**Si3Sn2Pb2C3 (R3m): finding the right pressure for a target volume per atom**

Here's the question. At what pressure does the volume per atom of Si3Sn2Pb2C3 (R3m) reach 16.44 Å³, within 0.10 Å³? We answer it with PET-OMat-S calculations in UPET. Runs are possible at 0, 4, 8, 12 and 16 GPa. That's the full list.

Start with 0 GPa. It comes out at 18.63 Å³. So far the value is too high. We know that pressure lowers the volume per atom. So the next setting is 8 GPa. It gives 17.03 Å³. Draw a straight line through the last two runs. It hits the target at about 11.0 GPa. The nearest setting we can use is 12 GPa. There we get 16.47 Å³. 16.47 Å³ at 12 GPa. That's close enough to 16.44 Å³, and we stop after three runs.